Finding the biaxial strain in the (001) plane that gives Al2Cu (antifluorite) a chosen volume per atom

Let's find the biaxial strain in the (001) plane at which the volume per atom of Al2Cu (antifluorite) hits 15.020 Å³, within 0.030 Å³. We use LAMMPS 22 Jul 2025 with EAM for each run. Keep in mind that runs are possible only at -3, -2, -1 and 0 %, and at no other setting.

A first run at 0 % gives 15.173 Å³. The value so far is too high. We know that stretching a crystal usually gives it more volume, so the next setting should be on the side this points to. That is -2 %, and it gives 14.840 Å³. A straight line through the last two runs reaches the target at about -0.9 %. The nearest setting we can use is -1 %, and it gives 15.008 Å³. That falls within the tolerance, so we are done.